In this part we want to find which of 13 films that contain gallium has an electron affinity of 3.972 eV, within 0.040 eV. The electron affinity is calculated for one candidate at a time with HSEsol in VASP. The geometries were relaxed first, using r2SCAN, and then kept fixed for these calculations.

We start from the band gaps of the candidates, which were calculated before:

| candidate | crystal structure | film | band gap (eV) |
|---|---|---|---|
| Ga2AsP(11-20) | R3m | 7.8 Å | 1.74 |
| AlGaSbAs(11-20) | R3m | 4.2 Å | 2.18 |
| AlGa4P5(11-20) | R3m | 7.7 Å | 1.90 |
| GaIn4As5(100) | I-4 | 14.2 Å | 1.30 |
| LiGaPb2O6(10-10) | P-31m | 18.7 Å | 1.07 |
| GaIn2SbAs2(010) | Imm2 | 12.9 Å | 1.09 |
| Ga2GeS(110) | I-42d | 15.8 Å | 1.52 |
| AlGa2In2P5(11-20) | R3m | 7.9 Å | 1.97 |
| GaIn2Sb3(010) | Imm2 | 20.3 Å | 0.74 |
| Al4GaSb5(11-20) | R3m | 8.7 Å | 1.32 |
| GaIn2AsP2(010) | Cc | 18.5 Å | 1.62 |
| Sc5GaN6(010) | C2/m | 14.1 Å | 1.54 |
| ScGaO3(001) | Pnma | 10.0 Å | 4.41 |

Earlier results for films that contain gallium show that those with a larger band gap mostly have a smaller electron affinity. We used this to guide which candidate to try. The first candidate is Ga2AsP(11-20), and its electron affinity comes out as 3.863 eV. That falls short of the target. Moving to a smaller band gap, we tried GaIn2AsP2(010) at 1.62 eV, which gives 3.945 eV. Since this is within the tolerance of the target, we can stop here.